Problem: which of 10 crystals of space group I4mm has an effective electron mass of 0.17 mₑ, within 0.02 mₑ? The effective electron mass is calculated with PBEsol in CP2K 2026.2, one candidate at a time. From earlier calculations, the band gap of every candidate is known. The values are:

```
candidate    band gap (eV)
Cs2TeBr5Cl            1.89
Cs2Tl2BrCl5           0.52
LuYCl5F               3.68
LaTiAgO4              1.60
BaSr2CaSb2O           0.76
SrYGaO4               3.75
SrLi2TaNbO7           1.54
ZrTiGe2O6             1.52
TiSnPb2O6             2.29
YMgGaO4               2.95
```

Within crystals of space group I4mm, earlier results show that candidates with a larger band gap mostly have a larger effective electron mass. The next candidate is chosen accordingly. First candidate: LuYCl5F, with 0.63 mₑ. The value is above the target. The next candidate, BaSr2CaSb2O, has a smaller band gap of 0.76 eV and yields 0.16 mₑ. The tolerance is met, and the search ends with this crystal.